## Which of the crystals of space group P-43m meets a target bulk modulus

Which of 10 crystals of space group P-43m has a bulk modulus of 68 GPa, within 3 GPa? The bulk modulus is calculated with PBE+D3(BJ) in SIESTA 5.4.2, one candidate at a time. Each candidate's formation energy is available from earlier work, summarised here:

\begin{tabular}{lr}
\hline
candidate & formation energy (eV/atom) \\
\hline
Cd4S3O & -0.764 \\
Mg3Ag2Te4 & -0.463 \\
Al4SbAs3 & -0.328 \\
Na2Cd3Te4 & -0.438 \\
Al4Sb3As & -0.159 \\
Mg3Ag2S4 & -0.924 \\
Mg3Ag2Se4 & -0.751 \\
CaZn3O4 & -1.935 \\
Zn3CdO4 & -1.441 \\
Cd4SO3 & -0.932 \\
\hline
\end{tabular}

Earlier results for crystals of space group P-43m show that those with a higher formation energy mostly have a lower bulk modulus, which helps guide the choice.

1. Candidate one is CaZn3O4, and it gives 106 GPa.
2. That is too high, so a crystal with a higher formation energy is next: Zn3CdO4, whose formation energy is -1.441 eV/atom. It gives 155 GPa.
3. Contrary to the rule of thumb, Zn3CdO4 moved the result away from the target. Other factors besides formation energy are at work, so the search continues. Since the value is too high, a candidate with a higher formation energy is chosen, namely Al4Sb3As (-0.159 eV/atom). The calculation gives 58 GPa.
4. The last two results, taken on a straight line, suggest a formation energy of roughly -0.291 eV/atom. Nearest to that among the rest is Al4SbAs3 (-0.328 eV/atom), giving 68 GPa.

That matches 68 GPa closely enough, so this crystal is the one.